## Candidates from crystals that contain selenium for a required band gap

Search over 14 crystals that contain selenium for a band gap of 2.069 eV, to within 0.070 eV. Calculations: PBE0@PBE in GPAW, one crystal at a time. Geometries: taken from a prior relaxation with PBE. Each candidate's mean atomic mass, known beforehand, is listed below.

\begin{tabular}{lrr}
\hline
candidate & structure & mean atomic mass (u) \\
\hline
Cs2Rb2Se3S3 & Cm & 76.98 \\
BaMgTeSe & R3m & 92.05 \\
CdSe & wurtzite & 95.69 \\
BiSeCl & Pnma & 107.80 \\
Cd3Te2Se & P6\_3mc & 111.90 \\
BeCdTeSe & P3m1 & 82.00 \\
NaYSe2 & R-3m & 67.46 \\
LiInSe2 & Pna2\_1 & 69.93 \\
Pb8Te3Se4S & P3m1 & 149.27 \\
Cd3Te2Se & P3m1 & 111.90 \\
ZnSe & zinc blende & 72.18 \\
ZrCdSeC & P3m1 & 73.65 \\
MgZnSeS & P3m1 & 50.18 \\
Zn2SeS & Pmc2\_1 & 60.45 \\
\hline
\end{tabular}

Guide for the search: among crystals that contain selenium, the mean atomic mass and the band gap have mostly moved in opposite directions in earlier results, a higher mean atomic mass going with a smaller band gap.

First candidate: ZnSe, band gap 2.863 eV. The value is too high, so the next pick has a higher mean atomic mass. BiSeCl, with 107.80 u, gives 2.898 eV. Against the rule of thumb, BiSeCl ends up further from the target. Evidently the mean atomic mass alone does not decide it. Continuing the search. Since the last result is too high, tried Pb8Te3Se4S (a higher mean atomic mass, 149.27 u) and got 2.020 eV. This is the crystal sought (target 2.069 eV). Search stopped after three runs.